The aim was to identify which of 10 crystals that contain gallium had a Young's modulus of 106.31 GPa within 6.00 GPa. Candidates were calculated one after the other with SevenNet-l3i5 in SevenNet. The following table lists the candidates together with their volume per atom, taken from earlier calculations.

| candidate | structure | volume per atom (Å³) |
|---|---|---|
| YAlGa4N6 | Cm | 12.488 |
| Sc4AlGa3In2N10 | Cm | 11.050 |
| Al2Ga2InSb5 | C2 | 31.166 |
| AlGa2P3 | P3m1 | 20.790 |
| Ga3In2Sb5 | R3m | 32.662 |
| GaW4Se8 | F-43m | 20.877 |
| AlGa3In2N6 | Cm | 12.914 |
| AlGa2InSb2AsP | Cm | 27.140 |
| Mg2GaInO5 | P6_3/mmc | 12.158 |
| GaIn4As5 | R3m | 28.503 |

Earlier results for crystals that contain gallium showed that those with a larger volume per atom mostly had a lower Young's modulus. This trend guided the choice of candidates. For Al2Ga2InSb5, calculated first, the Young's modulus came out as 43.66 GPa. Since the value fell short of the target, the next candidate was chosen with a smaller volume per atom. The calculation for AlGa2P3 (20.790 Å³) yielded 102.73 GPa. The search among crystals ended here, as this candidate matched the target within the tolerance.